Screening crystals of two elements by density

We have 12 crystals of two elements and want the one whose density is 2.28 g/cm³, give or take 0.30 g/cm³. Using r2SCAN in the unnamed code, we compute the density candidate by candidate. We start from the known mean atomic mass of each candidate:

<table>
<tr><th>candidate</th><th>structure</th><th>mean atomic mass (u)</th></tr>
<tr><td>GaSb</td><td>zinc blende</td><td>96</td></tr>
<tr><td>MnS</td><td>CsCl type</td><td>43</td></tr>
<tr><td>Si3Ge</td><td>Cu3Au type</td><td>39</td></tr>
<tr><td>PdGe</td><td>rock salt</td><td>90</td></tr>
<tr><td>TiAl3</td><td>I4/mmm</td><td>32</td></tr>
<tr><td>BiTe</td><td>CsCl type</td><td>168</td></tr>
<tr><td>K2Br</td><td>antifluorite</td><td>53</td></tr>
<tr><td>GeSe2</td><td>I-42d</td><td>77</td></tr>
<tr><td>GaN</td><td>P6_3mc</td><td>42</td></tr>
<tr><td>NaF</td><td>zinc blende</td><td>21</td></tr>
<tr><td>AlP</td><td>wurtzite</td><td>29</td></tr>
<tr><td>CoO</td><td>CsCl type</td><td>37</td></tr>
</table>

We can use a trend from earlier results. For crystals of two elements, the density is mostly higher where the mean atomic mass is higher.

We begin with GeSe2, which gives 4.54 g/cm³.

Since the result is above the target, we pick Si3Ge, with a lower mean atomic mass of 39 u. Result: 4.21 g/cm³.

Above the target, so we choose AlP, whose mean atomic mass of 29 u is lower, and obtain 2.34 g/cm³.

That is within the tolerance, so the search is over.